Question: which share of Zn replaced by Mg gives ZnSe (wurtzite) a band gap of 1.53 eV, to within 0.07 eV? Runs with GPAW at the PBE level settle it. No setting other than 0, 25, 50, 75 and 100 % can be run.

Starting at 75 %, we obtain 2.02 eV. The value is too high. With only one point, the direction is unclear, so we try 50 %, which gives 1.75 eV. A linear estimate from the last two runs puts the target at about 30 %, so we run the closest setting, 25 %, and get 1.41 eV. The search ends without a match. The target, 1.53 eV, lies between the results for the neighbouring settings 25 % and 50 %, yet both miss it by more than the tolerance. 25 % comes closest, at 1.41 eV. Linear interpolation puts the target near 34 %.